Finding a crystal with a chosen bulk modulus among crystals of the CsCl type

Our search covers 10 crystals of the CsCl type. The target is a bulk modulus of 236.32 GPa with a tolerance of 8.00 GPa. Each step is one calculation with PET-OMAD-S in UPET. Before we begin, it helps to see what is known. Earlier calculations give the following mean nearest-neighbour distances for the candidates.

```
candidate  mean nearest-neighbour distance (Å)
NbMo                                     2.766
TlHg                                     3.254
BaHg                                     3.547
InNi                                     2.686
TaMo                                     2.767
LuHg                                     3.110
MnSi                                     2.397
ReW                                      2.701
LaAu                                     3.228
VMo                                      2.630
```

We can make use of earlier results for crystals of the CsCl type. In those, the mean nearest-neighbour distance and the bulk modulus mostly move in opposite directions, so a larger mean nearest-neighbour distance points to a lower bulk modulus.

We start the search with TlHg and obtain 32.11 GPa.

Too low. To bring the value up, we move to a smaller mean nearest-neighbour distance. The next candidate is VMo with 2.630 Å, and it gives 215.02 GPa.

That is too low, so next we pick a crystal with a smaller mean nearest-neighbour distance: MnSi, at 2.397 Å. It gives 233.44 GPa.

That is close enough to 236.32 GPa, and the search ends with this crystal.